## Finding the biaxial strain in the (001) plane that gives SnPbO3 (I4/mcm) a desired band gap

To find out which biaxial strain in the (001) plane gives SnPbO3 (I4/mcm) a band gap of 1.78 eV, within 0.01 eV, we carry out a series of rMS-RPBEl calculations in VASP. Calculations are available only at the following settings: -1.5, -0.75, 0, +0.75 and +1.5 %.

The search opens with a run at +0.75 %, which gives 1.71 eV. Since the result is too low and one point says nothing about the trend, we add a run at 0 %. It gives 1.78 eV. With that, the target is met within the tolerance, and the search ends.